This search asks which pressure gives GeSb2Se4 (I-4m2) a mean nearest-neighbour distance of 2.74 Å, to within 0.01 Å. Each step is an LDA calculation in VASP. Only the settings 0, 2, 4 and 6 GPa are available for calculation.

A first calculation at 0 GPa yields 2.77 Å. So far the result is too high, and physics points the way: pressure usually brings the atoms closer together. The search therefore tries 4 GPa and obtains 2.71 Å. A straight line through the last two runs reaches the target at about 2.0 GPa. The nearest available setting is 2 GPa, and it gives 2.74 Å. That is within the tolerance, so the search stops here.